Screening crystals of space group R-3 for a particular electronic permittivity

Which of 13 crystals of space group R-3 has an electronic permittivity of 2.225, within 0.100? The electronic permittivity is calculated with PBEsol in VASP, one candidate at a time. Previous calculations have established the band gap of all the candidates, which are summarised in the table below.

```
candidate  band gap (eV)
Li8SnO6            4.040
GaInF6             4.431
LaMg2SbO6          3.422
KSbO3              2.800
LiBrF6             3.744
Mg6TeSO12          2.834
Na2TaNbO6          2.301
MgCdC2O6           3.694
La2CdSiO6          3.727
AlGaF6             6.120
MgSiO3             6.020
CaSnB2O6           3.916
CaZnC2O6           4.002
```

Previous results for crystals of space group R-3 reveal that the band gap and the electronic permittivity tend to move in opposite directions, those with a larger band gap mostly having a lower electronic permittivity. This helps to narrow the search.

Beginning with GaInF6, the electronic permittivity is found to be 2.361. With the value above the target, MgSiO3 is chosen for its larger band gap of 6.020 eV. Its result is 3.160. With MgSiO3, the value moved in the wrong direction, a reminder that the band gap is only a rough guide. The search proceeds. Since the value is too high, the next candidate should have a larger band gap. AlGaF6, with 6.120 eV, gives 2.147. This crystal fulfils the requirement, and no further candidates need to be examined.